This search determines which of 13 crystals of space group R3m reaches a Debye temperature of 1214.4 K within 20.0 K. The Debye temperature is obtained with GFN1-xTB in tblite 0.8.0, for one candidate per run.

For each candidate, the volume per atom from earlier calculations is as follows.

| candidate | volume per atom (Å³) |
|---|---|
| Al4GaP5 | 21.621 |
| Al3Ga2As5 | 22.599 |
| GaIn6P7 | 25.892 |
| B5As2P3 | 12.402 |
| GaB4N5 | 6.978 |
| Ga7SbAs5P | 24.505 |
| Si3Ge6Sn5 | 26.689 |
| Si3Sn | 24.122 |
| Si3Sn7 | 30.060 |
| Si4PbC5 | 12.322 |
| AlGa3SbP3 | 23.413 |
| In5AsP4 | 26.863 |
| AlIn6As2P5 | 25.919 |

For crystals of space group R3m, earlier results indicate that volume per atom and Debye temperature mostly move in opposite directions: a larger volume per atom goes with a lower Debye temperature. This relation is used to select candidates. Candidate 1: GaIn6P7. Calculated Debye temperature: 274.5 K. Since the value falls short of the target, the search moves to a smaller volume per atom. Si4PbC5, at 12.322 Å³, gives 672.9 K. Below target. Selecting a smaller volume per atom: GaB4N5, volume per atom 6.978 Å³, result 1213.5 K. This crystal meets the criterion, which concludes the search.